The task is to find, among 11 films with (11-20) faces, one with an electron affinity of 1.36 eV, give or take 0.10 eV. Candidates are calculated one by one with PW91 in SIESTA. The crystal structures had already been relaxed with PBE before these calculations were made. The table that follows sets out the band gap for each candidate, taken from earlier calculations.

<table>
<tr><th>candidate</th><th>crystal structure</th><th>film</th><th>band gap (eV)</th></tr>
<tr><td>InBPN(11-20)</td><td>P3m1</td><td>10.1 Å</td><td>0.355</td></tr>
<tr><td>AlGa2SbP2(11-20)</td><td>P3m1</td><td>6.1 Å</td><td>0.279</td></tr>
<tr><td>ScAlInN3(11-20)</td><td>P3m1</td><td>7.9 Å</td><td>0.339</td></tr>
<tr><td>Sc3Al2InN6(11-20)</td><td>–</td><td>9 Å, In at the surface</td><td>0.477</td></tr>
<tr><td>Sc3AlN4(11-20)</td><td>R-3m</td><td>7.8 Å</td><td>0.242</td></tr>
<tr><td>CaHCl(11-20)</td><td>P6_3/mmc</td><td>7.7 Å</td><td>3.486</td></tr>
<tr><td>NaHClF(11-20)</td><td>R3m</td><td>8.1 Å</td><td>5.091</td></tr>
<tr><td>Si5Ge(11-20)</td><td>P3m1</td><td>7.8 Å, H-capped</td><td>1.263</td></tr>
<tr><td>SrCaTeS(11-20)</td><td>R3m</td><td>8.8 Å</td><td>2.248</td></tr>
<tr><td>SiC3(11-20)</td><td>R3m</td><td>4.3 Å</td><td>0.483</td></tr>
<tr><td>Si2GeC(11-20)</td><td>R3m</td><td>3.6 Å</td><td>0.842</td></tr>
</table>

Among films with (11-20) faces, a larger band gap has usually gone together with a smaller electron affinity. That pattern steers the search.

First up is SrCaTeS(11-20): its electron affinity comes out at 1.83 eV. To bring the value down, the next choice has a larger band gap: CaHCl(11-20), at 3.486 eV, giving 1.38 eV. This is the crystal being sought, so the search ends here.